Tuning the band gap of Al3In2P5 (Imm2) by share of P replaced by As

This search looks for the share of P replaced by As at which the band gap of Al3In2P5 (Imm2) hits 1.163 eV to within 0.020 eV, using PBEsol as implemented in the unnamed code. Calculations can be done at 0, 40, 60, 80 and 100 %, and at no other setting.

We start at 80 % and get 0.761 eV. Too low, but one point says nothing about the direction. A second run at 60 % gives 0.884 eV.

Drawing a straight line through the last two points puts the target near 15 %. So we go to 0 %, which gives 1.163 eV. The result lies within the tolerance, and we stop the search at this point.